**Finding a crystal with a given band gap among crystals of space group Amm2**

Which of 11 crystals of space group Amm2 has a band gap of 4.469 eV, within 0.200 eV? We calculate the band gap one candidate at a time with PBE0@PBE in GPAW. All crystal structures used here come from an earlier relaxation with PBE. The table below lists the mean atomic mass of each candidate, which is already known.

| candidate | mean atomic mass (u) |
|---|---|
| NaNbO3 | 33 |
| Si2GeSnO8 | 31 |
| BaZr2PbO6 | 62 |
| NaLaHf2O6 | 61 |
| NaLaHf2S6 | 71 |
| KNbO3 | 36 |
| TaPb2BiO6 | 90 |
| NaLaHf2Se6 | 99 |
| Ga4Tl4Te6SeS | 123 |
| SiC7 | 14 |
| Ga3InAsP3 | 61 |

Among crystals of space group Amm2, a higher mean atomic mass has mostly gone with a smaller band gap in earlier results, and the search uses this as a guide. Starting from NaLaHf2S6, the calculated band gap is 2.476 eV. Below target, so we choose a lower mean atomic mass. Si2GeSnO8 (31 u) gives 4.420 eV. Here the search ends, since this is the crystal that was looked for.